### A search through crystals of space group Pnma for a specific linear thermal expansion coefficient at 300 K

Out of 16 crystals of space group Pnma, the goal is one with a linear thermal expansion coefficient at 300 K of 10.5 ×10⁻⁶/K, within 0.8 ×10⁻⁶/K. Candidates are calculated one after another with PBEsol in Quantum ESPRESSO. The Debye temperature of every candidate is available from previous calculations, listed below.

\begin{tabular}{lr}
\hline
candidate & elastic Debye temperature (K) \\
\hline
SrH2 & 372.1 \\
TiSi & 667.3 \\
TlAgSe & 145.5 \\
BaCl2 & 191.7 \\
PtSi & 340.2 \\
LaSi & 312.6 \\
BaH2 & 250.3 \\
Ca2Si & 353.1 \\
ZrPtSi & 419.9 \\
Ba2Si & 169.8 \\
CaH2 & 606.1 \\
CaF2 & 436.9 \\
TlAgTe & 126.9 \\
ZrPdSi & 470.2 \\
LaGe & 275.2 \\
BaBr2 & 151.0 \\
\hline
\end{tabular}

What helps in picking candidates is that, for crystals of space group Pnma, earlier results mostly pair a higher Debye temperature with a smaller linear thermal expansion coefficient at 300 K.

The first candidate is LaSi, and its linear thermal expansion coefficient at 300 K comes out at 8.6 ×10⁻⁶/K.

Too low. A lower Debye temperature should help, so LaGe is next, with a Debye temperature of 275.2 K, and it gives 10.7 ×10⁻⁶/K.

So this crystal is the one, found after two runs.